Which of 12 crystals that contain gallium has a minimum direct gap of 4.1 eV, within 0.1 eV? To answer this, the minimum direct gap of one candidate after another is calculated with rSCAN in VASP. The crystal structures used here had been relaxed beforehand with r2SCAN. The mean atomic mass of each candidate is known beforehand and appears in the table below.

```
candidate           mean atomic mass (u)
Zn2GaIn3O8 (R-3m)                     48
Zn2GaCuTe4 (I-42m)                    97
HfGa4Si2GeO14 (Cm)                    37
Sc2GaN3 (I4/mmm)                      34
Ga2O3 (R-3c)                          37
AlGaIn4As6 (Cm)                       84
Ga7Te10 (R32)                        104
GaIn3Te2S2 (F222)                     92
AlGaO3 (Cm)                           29
GaPO4 (Pnma)                          27
AlGa2As2P (Imm2)                      58
Al3Ga3AsP5 (P3m1)                     43
```

Previous work on crystals that contain gallium indicates that a higher mean atomic mass usually accompanies a smaller minimum direct gap. This relation helps decide which candidate to try next. We begin with Ga7Te10, for which the calculation gives 1.2 eV. As the result falls short of the target, we turn to a crystal with a lower mean atomic mass, namely Zn2GaIn3O8 (48 u), which yields 2.0 eV. Since the last result is too low, GaPO4 is chosen next for its lower mean atomic mass of 27 u. The calculation gives 4.7 eV. A straight line through the last two results puts the target at a mean atomic mass of about 32 u. Of the candidates left, Sc2GaN3 (34 u) comes nearest, and it gave 0.9 eV. A straight line through the last two results puts the target at a mean atomic mass of about 28 u. Of the crystals left, AlGaO3 comes nearest (29 u), and it gives 4.1 eV. This is the crystal the search was looking for, so no further candidates need to be checked.